**Searching crystals of space group P-3m1 for a given band gap**

I searched 12 crystals of space group P-3m1 for a band gap of 3.34 eV, with a tolerance of 0.30 eV, calculating one candidate at a time with HSE06@PBE in GPAW 26.7.0. For the structures I used PBE relaxations done in advance, with a different method from the one used here. For each candidate I already had the mean atomic mass, shown in this table.

| candidate | mean atomic mass (u) |
|---|---|
| K2Si2Sn2O7 | 37 |
| Cs2RbSn3Br9 | 95 |
| Tl2SnF6 | 71 |
| Rb2ZrWCl6 | 66 |
| Ba3SrNb2O9 | 55 |
| Na5LiF6 | 20 |
| GeSn2Te3 | 115 |
| Mg2ZnO3 | 27 |
| Ag3IBr2 | 102 |
| BaSr2Sn3O9 | 54 |
| Mg2GeO4 | 26 |
| K2SnF6 | 35 |

Among crystals of space group P-3m1, a higher mean atomic mass has mostly gone with a smaller band gap in earlier results. I relied on that when picking candidates.

I began with BaSr2Sn3O9. Its band gap comes out at 2.55 eV.

The value is too low, so K2Si2Sn2O7 is tried next for its lower mean atomic mass of 37 u. It gives 3.38 eV.

That matches 3.34 eV, so this is the crystal I was after, found in two runs.